The question here is at which shear strain between [001] and [100] the mean nearest-neighbour distance of GeO2 (rutile) reaches 1.858 Å, within 0.001 Å. It is answered with PBEsol calculations in the unnamed plane-wave code. For this question the available runs cover 0, +1.8, +3.6 and +5.4 % only.

Starting at 0 %, the calculation gives 1.884 Å. Too high at the extreme setting, so the next run moves inward. At +1.8 % the result is 1.876 Å. By a linear estimate from the last two runs, the target should lie near +5.8 %. Using the closest available setting, +5.4 %, gives 1.858 Å. The value is close enough to the target of 1.858 Å, which ends the search after three runs.